### GeSn2Te3 (P-3m1): setting the volume per atom by strain along [0001] under uniaxial stress

Target: a volume per atom of 29.378 Å³ for GeSn2Te3 (P-3m1), within 0.020 Å³. The setting varied is strain along [0001] under uniaxial stress, and each run uses PBEsol in VASP 6.6.1. The available settings are limited to -1, 0, +1 and +2 %.

First run: 29.281 Å³ at 0 %. So far the value is too low. It is known that stretching a crystal usually gives it more volume. Accordingly, +1 % is tried next and gives 29.327 Å³. The straight line through the two most recent runs meets the target at about +2.1 %. At +2 %, the nearest setting, the result is 29.414 Å³. The search ends without a match. The target of 29.378 Å³ falls between the results for neighbouring settings +1 % and +2 %, yet both miss the tolerance. +2 % comes closest, with 29.414 Å³, and linear interpolation puts the target near +1.6 %.